## On the biaxial strain in the (100) plane required for a given net spin moment per atom of Fe7Ni (Pmmm)

Which biaxial strain in the (100) plane brings the net spin moment per atom of Fe7Ni (Pmmm) to 2.176 μB, within 0.004 μB? Calculations with PBEsol in VASP 6.6.1 can answer this. The available settings are limited to -2, -1, 0, +1 and +2 %, so the answer has to be taken from among these.

At 0 %, the calculation gives 2.139 μB. Because the result is too low and the trend is not yet known, I ran a second calculation at +1 %. The result was 2.163 μB. Drawing a straight line through the two most recent points puts the target near +1.5 %, so the next run is at +2 %, the closest setting available, and it yields 2.184 μB. Neither +1 % nor +2 % gives a result within the tolerance, although the target of 2.176 μB lies between their results and the two are neighbouring settings. The search therefore ends with no match. The better of the two is +2 %, at 2.184 μB, and a straight line between the results would meet the target near +1.6 %.